### Screening crystals that contain lithium by density

We search 11 crystals that contain lithium for one with a density of 5.8 g/cm³ within 0.3 g/cm³, calculating the density with AM05 in VASP 6.6.1 for one candidate at a time.

The table collects the mean atomic mass of the candidates, which we know before starting.

| candidate | structure | mean atomic mass (u) |
|---|---|---|
| K2LiFeH6 | P4/mmm | 14.70 |
| LiPd2Ge | Heusler | 73.10 |
| Li2HfMoO6 | R3 | 38.43 |
| LiTaO3 | R-3c | 47.18 |
| NaLiSe | half-Heusler | 36.30 |
| LiAu | CsCl type | 101.95 |
| Li2LaYCu4P4 | P-3m1 | 51.65 |
| Li2GeC | P6_3/mmc | 24.63 |
| LiSiPb | P6_3/mmc | 80.74 |
| LiAlSe2 | I-42d | 47.97 |
| Li5Y | P6/mmm | 20.60 |

Among crystals that contain lithium, a higher mean atomic mass mostly goes with a higher density in earlier results. We use this trend to choose the next candidate.

The first candidate, LiTaO3, gives 7.3 g/cm³. Being above the target, this points to a crystal with a lower mean atomic mass, and NaLiSe, at 36.30 u, yields 2.7 g/cm³. Since the result is too low, the next candidate has a higher mean atomic mass. For Li2HfMoO6 (38.43 u), we obtain 5.7 g/cm³. With 5.7 g/cm³, Li2HfMoO6 satisfies the target of 5.8 g/cm³, and the search ends after three runs.